Which of 10 crystals that contain selenium has a Debye temperature of 388 K, within 6 K? The Debye temperature is calculated with LDA in GPAW 26.7.0 for one candidate at a time.

Candidates, with mean atomic mass as already known:

\begin{tabular}{lr}
\hline
candidate & mean atomic mass (u) \\
\hline
MgZn2Se3 (I-4m2) & 65.33 \\
HgCdSe2 (P-4m2) & 117.74 \\
GeSe (R3m) & 75.80 \\
CsLiSe (P4/nmm) & 72.94 \\
Li2Se (antifluorite) & 30.95 \\
Mg4TeSe3 (P-43m) & 57.72 \\
Cu3PSe4 (P-43m) & 67.19 \\
HgSe (zinc blende) & 139.78 \\
ZnHgTeSe (R3m) & 118.14 \\
BPSe4 (I-4) & 59.61 \\
\hline
\end{tabular}

Among crystals that contain selenium, a higher mean atomic mass mostly goes with a lower Debye temperature, according to earlier results. The search uses this. Candidate 1, Cu3PSe4: Debye temperature 260 K. The value is too low. Li2Se, with a lower mean atomic mass of 30.95 u, comes next and gives 392 K. This is the crystal that was sought. The search ends.